### Change in volume per atom across point defects in crystals that contain oxygen and choice of a crystal with the wanted value

Among 15 point defects in crystals that contain oxygen, one with a change in volume per atom of 4.356 % to within 0.200 % was sought. Candidates were calculated one at a time with PBEsol in Quantum ESPRESSO 7.5. Listed below is the distance to the site's neighbours for each candidate, as known from earlier calculations.

```
candidate   crystal structure                      defect  mean distance to neighbours (Å)
LiInO                  P4/mmm   N-doped, cell of 24 atoms                             2.17
ZrHfO4                  P-4m2  Cu-doped, cell of 24 atoms                             1.96
MgCr2O4              I4_1/amd  Zn-doped, cell of 28 atoms                             1.95
ReWO6                  P4/mmm                    16.7% Cl                             2.34
LiZn3SbO6                R-3c  Pt-doped, cell of 44 atoms                             2.41
Zn2CdO3                    Cm                      25% Mn                             1.99
MgCu2O3                  Pmmn                     8.33% N                             2.05
LiH2BrO                  Cmcm                      25% Te                             2.44
BaTi2As2O              P4/mmm  Cl-doped, cell of 24 atoms                             2.36
CsCuO                    Cmcm                     8.33% F                             2.10
Ba2LaCu3O7               Pmmm                     7.14% N                             1.89
Li4ZrTiO6                  C2                      25% Mg                             2.09
TiSi2GeO8                Immm   F-doped, cell of 36 atoms                             2.03
Si3GeO8                  C2/m                     6.25% N                             1.83
LaSO                     Cmce                     12.5% N                             1.66
```

In earlier results for point defects in crystals that contain oxygen, a larger distance to the site's neighbours usually came with a larger change in volume per atom. Candidates were selected with this in mind.

Calculation starts with Pt-doped LiZn3SbO6, which gives 2.548 %. Below target. Next is LiH2BrO with 25% Te, chosen for its larger distance to the site's neighbours (2.44 Å), with the result 4.360 %. This matches 4.356 % within the tolerance, and the search ends with this crystal.